Among 10 crystals of space group R3m, one with a minimum optical phonon frequency of 93.0 cm⁻¹ (tolerance 6.0 cm⁻¹) is sought. Each candidate is calculated separately, PBE in CP2K 2026.2. From earlier calculations, the mean nearest-neighbour distance of each candidate is known:

| candidate | mean nearest-neighbour distance (Å) |
|---|---|
| Bi5Sb3 | 3.04 |
| HgPbTeSe | 2.85 |
| AlInO3 | 1.96 |
| LiCuIBr | 2.57 |
| AlBSbAs | 2.25 |
| BaTiS3 | 2.51 |
| Si3Ge3Sn4 | 2.57 |
| MgSiN2 | 1.80 |
| TaGaC2 | 2.02 |
| AuSnTeSe | 2.90 |

The choice of candidates follows a trend seen earlier for crystals of space group R3m. Those with a larger mean nearest-neighbour distance mostly have a lower minimum optical phonon frequency.

Run 1, TaGaC2: 121.5 cm⁻¹. Above target. Next is BaTiS3, with a larger mean nearest-neighbour distance of 2.51 Å: 70.9 cm⁻¹. Drawing a straight line through the last two results gives about 2.30 Å for the mean nearest-neighbour distance. Of those left, AlBSbAs (2.25 Å) is nearest: 79.8 cm⁻¹. The search ended without a match. Based on the results so far and the search rule, the wanted crystal should have a mean nearest-neighbour distance between 2.02 Å and 2.25 Å, but none of the untried candidates falls in that range. The closest result was that of AlBSbAs, at 79.8 cm⁻¹.